**Maximum lasting d-shell moment among crystals of space group R-3c**

Here the candidates are 11 crystals of space group R-3c, and the target is a maximum lasting d-shell moment of 0.29 μB within 0.03 μB. We compute it with PBEsol+DMFT in w2dynamics for one crystal at a time. We did not relax the structures again, since they had already been relaxed with r2SCAN. The calculations assume a paramagnet at 600 K. The maximum instantaneous d-shell moment of every candidate is already known from previous calculations. The values are collected here:

| candidate | max. instantaneous moment of a d shell (μB) |
|---|---|
| Mo2O3 | 1.6 |
| Fe2S3 | 1.7 |
| TiBiO3 | 1.3 |
| LaFeO3 | 4.7 |
| CaNbO3 | 1.5 |
| Pd3C | 0.8 |
| ScNiO3 | 1.4 |
| TiAl5 | 1.7 |
| Ni2CuSn3 | 1.0 |
| SrNbO3 | 1.5 |
| Ti2O3 | 1.3 |

Previous results for crystals of space group R-3c indicate that the maximum lasting d-shell moment is mostly larger when the maximum instantaneous d-shell moment is larger. That helps us choose among the candidates.

For Ni2CuSn3, the first crystal we calculate, the maximum lasting d-shell moment is 0.06 μB.

As the value falls short of the target, the next candidate is chosen with a larger maximum instantaneous d-shell moment. This is Ti2O3 (1.3 μB), which yields 0.17 μB.

From the last two results, a linear estimate gives a maximum instantaneous d-shell moment of about 1.6 μB. Among the crystals not yet calculated, Mo2O3 is closest with 1.6 μB. Its result is 0.00 μB.

The result for Mo2O3 moved away from the target, against the rule of thumb. So the maximum instantaneous d-shell moment is not all that counts, and we continue the search. With the value too low, the next choice is Fe2S3, which has a larger maximum instantaneous d-shell moment of 1.7 μB and gives 0.32 μB.

This is the crystal that meets the target of 0.29 μB, so the search is complete.